# Locating a wanted longitudinal speed of sound among crystals that contain cadmium

Among 11 crystals that contain cadmium, the search looks for a longitudinal speed of sound of 4.186 km/s, within 0.070 km/s. Each candidate receives its own calculation with PBE in CP2K 2026.2. Each candidate already has a calculated volume per atom from earlier work, listed here:

| candidate | volume per atom (Å³) |
|---|---|
| ZnCdHgTe3 (P3m1) | 34.47 |
| AlInCdO4 (R3m) | 12.80 |
| CdHgSeS (P3m1) | 28.64 |
| CdPtS2 (P4/mmm) | 18.33 |
| CdHg2Te3 (P3m1) | 37.18 |
| Cd2TeSe (P3m1) | 33.14 |
| CaCd2As2 (P-3m1) | 25.04 |
| ZnCdO2 (R3m) | 14.66 |
| CdSnSeS (P4/mmm) | 24.65 |
| ZnCdHgS3 (P3m1) | 24.53 |
| CdSiAs2 (I-42d) | 24.98 |

In earlier results for crystals that contain cadmium, the longitudinal speed of sound is mostly lower when the volume per atom is larger. The candidates are chosen with this in mind.

1. Starting with AlInCdO4, the search obtains 5.763 km/s.
2. The value is too high, so CdHgSeS, with a larger volume per atom of 28.64 Å³, comes next and gives 3.284 km/s.
3. A straight line through the last two results reaches the target at a volume per atom near 22.88 Å³. Nearest among those left is ZnCdHgS3 (24.53 Å³), with a result of 3.914 km/s.
4. The result falls short of the target. The search moves to a smaller volume per atom and takes CdPtS2 (18.33 Å³), which gives 4.227 km/s.

This crystal is the one the search looks for, so the search stops here.